We look for the pressure that brings the minimum direct gap of BaTiO3 (R3m) to 2.4 eV (tolerance 0.1 eV), calculating with PBE in VASP. Runs are only possible at the settings 0, 5, 10 and 15 GPa.

Starting at 0 GPa, the result is 3.0 eV.
10 GPa is tried next and gives 2.3 eV. It was the only direction left, because the first run used an extreme setting and its value was too high.
This is within tolerance: 10 GPa gives 2.3 eV against a target of 2.4 eV, after two runs.